Calculations with PBEsol in the unnamed code are used to determine the pressure at which the lattice parameter a of Hf4WSi5 (R-3m) equals 3.677 Å, within a tolerance of 0.004 Å. Calculations can be carried out only at the following settings: 0, 3, 6 and 9 GPa.

At 0 GPa, the calculation yields 3.702 Å. Because the current value is too high and pressure usually shortens the lattice parameters, the setting is moved accordingly. The run at 6 GPa gives 3.652 Å. According to a straight line through the last two points, the target lies at roughly 3.0 GPa. At 3 GPa, the nearest available setting, the value is 3.676 Å. The result falls within the tolerance, and the search stops after three runs.